### Finding the biaxial strain in the (110) plane that gives MgO (rock salt) a chosen volume per atom

At which biaxial strain in the (110) plane does the volume per atom of MgO (rock salt) come to 9.53 Å³, within 0.02 Å³? The following runs with PBEsol in Quantum ESPRESSO 7.5 settle this. Runs are limited to -1, 0, +1 and +2 %, and no other setting can be chosen.

A first run at 0 % yields 9.37 Å³. The next run uses +1 %. It was chosen because the value so far is too low and because stretching a crystal usually gives it more volume. The result is 9.52 Å³. That is close enough to 9.53 Å³ to fall within the tolerance, and the search stops after two runs.